The question is at which share of Co replaced by Ni the density of FeCoSn2 (P6/mmm) reaches 8.258 g/cm³, within 0.009 g/cm³. I answered it with PBE calculations in VASP 6.6.1. Settings other than 0, 33.3, 66.7 and 100 % cannot be run.

Starting at 0 % gives 8.322 g/cm³.

With the first run at the limit of the range giving a value that was too high, every remaining setting lies on one side of it. Next in line was 33.3 %, which gave 8.278 g/cm³.

Still short of the target in the right direction. A run at 66.7 %, further on, gives 8.234 g/cm³.

Between the neighbouring settings 33.3 % and 66.7 %, the result crosses 8.258 g/cm³, but neither one is within the tolerance. So no available setting meets the target. The closest result is 8.278 g/cm³, from 33.3 %. Linear interpolation puts 8.258 g/cm³ at about 48 %.